This section determines the strain along [111] under uniaxial stress at which the mean nearest-neighbour distance of AlSb (zinc blende) equals 2.6621 Å to within 0.0010 Å, using PBEsol calculations in VASP 6.6.1. Within the present scheme, calculations are possible exclusively at -1, -0.5, 0, +0.5 and +1 %.

The initial run is made at 0 % and yields 2.6710 Å. The current value is too high. It is known that stretching a crystal usually moves its atoms apart. The search therefore moves to -1 %, which yields 2.6582 Å. From a linear estimate based on the last two runs, the target lies at about -0.70 %. The next run is therefore made at -0.5 %, the nearest available setting, and gives 2.6645 Å. The target, 2.6621 Å, lies between the results for -1 % and -0.5 %, which are neighbouring settings, but neither result is within the tolerance. The closest is -0.5 %, with 2.6645 Å. A linear interpolation between the two results reaches the target at about -0.69 %.